A crystal with a prescribed maximum zone-centre phonon frequency without LO shift from among crystals of space group Cmmm that contain rhenium

Among 10 crystals of space group Cmmm that contain rhenium, I looked for one with a maximum zone-centre phonon frequency without LO shift of 237.8 cm⁻¹ within 20.0 cm⁻¹, calculating the maximum zone-centre phonon frequency without LO shift with PET-OMat-S in UPET 0.3.1 for one candidate at a time.

From earlier calculations, I compiled the mean nearest-neighbour distance of all candidates, as listed below.

```
candidate  mean nearest-neighbour distance (Å)
Re3MoO12                                  1.89
YRh2ReSi2                                 2.55
YFe2ReSi2                                 2.50
TiRe                                      2.66
AlRe2B2                                   2.13
TaRe                                      2.75
YOs2ReSi2                                 2.58
Re2MoO9                                   1.89
ReW2S6O3                                  2.14
NbRe                                      2.77
```

For crystals of space group Cmmm that contain rhenium, previous results indicate that the maximum zone-centre phonon frequency without LO shift is mostly lower when the mean nearest-neighbour distance is larger. This guided my selection.

The search opened with ReW2S6O3, which yielded 629.0 cm⁻¹. That is too high. Moving to a larger mean nearest-neighbour distance, I calculated TiRe, whose mean nearest-neighbour distance is 2.66 Å, and found 253.9 cm⁻¹. The crystal thus meets the criterion, and the search was complete after two runs.